# Tuning the volume per atom of NiPtTe2 (R3m) by biaxial strain in the (0001) plane

Aim: the biaxial strain in the (0001) plane that brings the volume per atom of NiPtTe2 (R3m) to 20.53 Å³, within 0.01 Å³. Method: LDA in VASP. The protocol allows runs at -0.5, 0, +0.5 and +1 % and at no other settings.

Run 1 is at 0 %. It gives 20.39 Å³.

The last run left the value too low. Given that stretching a crystal usually gives it more volume, the next setting should be +1 %. With it I get 20.53 Å³. With this the target is met, and I close the search after two runs.